For AlGa2As2P (Imm2), the biaxial strain in the (001) plane was sought at which the calculated strain normal to the plane equals -0.45 % within 0.09 %. All runs used PBE in Quantum ESPRESSO 7.5. At -1, -0.5, +0.5 and +1 %, and at no other setting, runs could be performed.

A value of 0.90 % is obtained in the first run, at -1 %.
The value obtained so far is too high. Since a crystal that is stretched in a plane usually gets thinner across it, the next run uses +0.5 %, which gives -0.45 %.
Since this is within the tolerance, no further runs are needed, and the search is complete after two runs.